# Finding the strain along [0001] under uniaxial stress that gives SrCaTeS (R3m) its target uniaxial stress

At which strain along [0001] under uniaxial stress does the uniaxial stress of SrCaTeS (R3m) hit 1.2 GPa, within 0.1 GPa? We find out by running PBE calculations in Quantum ESPRESSO. We can run the calculations at -2, -1, +1 and +2 % and at no other settings.

We start at +1 % and get 0.6 GPa.

So far the result is too low. We know that more stretching needs more tensile stress, so that points to +2 % as the next setting. It gives 1.2 GPa.

That result is within the tolerance, which wraps up the search after two runs.